In this exercise we look among 12 crystals that contain aluminium for one with a bulk modulus of 101.9 GPa, within 6.0 GPa. The bulk modulus is calculated for one candidate at a time with PBE in VASP 6.6.1. The table below lists the mean nearest-neighbour distance of every candidate, taken from earlier calculations.

| candidate | structure | mean nearest-neighbour distance (Å) |
|---|---|---|
| Al3GaIn2Sb6 | P3m1 | 2.73 |
| NbAlO4 | I4_1/a | 1.83 |
| GaAlN2 | R-3m | 2.07 |
| AlGa3Bi2P2 | Amm2 | 2.52 |
| ZrAl3 | I4/mmm | 2.84 |
| AlBSbAs | Pmm2 | 2.31 |
| YAlN2 | P-6m2 | 2.17 |
| AlFe2Co3 | P4/mmm | 2.45 |
| AlGa4P5 | I-4 | 2.38 |
| AlIn | R-3m | 3.11 |
| Al2SbAs | Pmn2_1 | 2.53 |
| Al6Sb5P | Cm | 2.57 |

We can guide the search with a trend seen in earlier results for crystals that contain aluminium: where the mean nearest-neighbour distance is larger, the bulk modulus is mostly lower.

The calculation for AlIn, our first candidate, yields 46.8 GPa.

Because the value is below the target, we look for a smaller mean nearest-neighbour distance and take ZrAl3 (2.84 Å). Its result is 103.0 GPa.

So ZrAl3 is the crystal we were looking for, with a value of 103.0 GPa, found after two runs.